Worked example: choosing among crystals that contain arsenic by band gap

We want to find, among 12 crystals that contain arsenic, a crystal with a band gap of 0.27 eV, allowing 0.06 eV either way. The band gap is calculated one candidate after another with PBE in CP2K. The formation energy of every candidate is already known from earlier calculations, and the values are collected in the following table.

```
candidate            formation energy (eV/atom)
CaMg2AsN (C2/m)                          -0.697
Al4AsP3 (P-43m)                          -0.618
VMnAs2 (P-3m1)                           -0.371
As4TeSeO4 (C2/m)                         -0.504
CsKBa4As2Br4 (Imm2)                      -1.626
NbAsO5 (Cc)                              -1.668
Al4In4SbAs7 (Pm)                         -0.307
AlInBiAs (Pmm2)                          -0.105
Ga2InSb2As (Imm2)                        -0.188
Ga3Sb2As (Imm2)                          -0.213
AlIn2As2N (Cm)                           -0.243
Al4SbAs2P (I-42m)                        -0.446
```

For crystals that contain arsenic, earlier results indicate that formation energy and band gap mostly run against each other. A higher formation energy tends to mean a smaller value of band gap, and we let this steer the search. Beginning with Al4AsP3, we find 1.40 eV. We are above the target and therefore move to a higher formation energy. For AlInBiAs, at -0.105 eV/atom, we find 0.00 eV. The straight line through the two latest results meets the target at a formation energy of about -0.204 eV/atom. Among the remaining crystals Ga3Sb2As, with -0.213 eV/atom, is closest, and its result is 0.00 eV. Since the result is too low, we choose Al4SbAs2P, whose formation energy of -0.446 eV/atom is lower. The calculation gives 1.25 eV. From a linear estimate through the last two results, the target should lie at a formation energy near -0.263 eV/atom. Of the candidates still open, AlIn2As2N at -0.243 eV/atom is nearest. It gives 0.00 eV. A linear estimate from the last two points places the target at a formation energy of roughly -0.287 eV/atom. We therefore take Al4In4SbAs7 (-0.307 eV/atom), the nearest of those left, and obtain 0.26 eV. This time we obtain 0.26 eV for Al4In4SbAs7, which meets the target after six runs.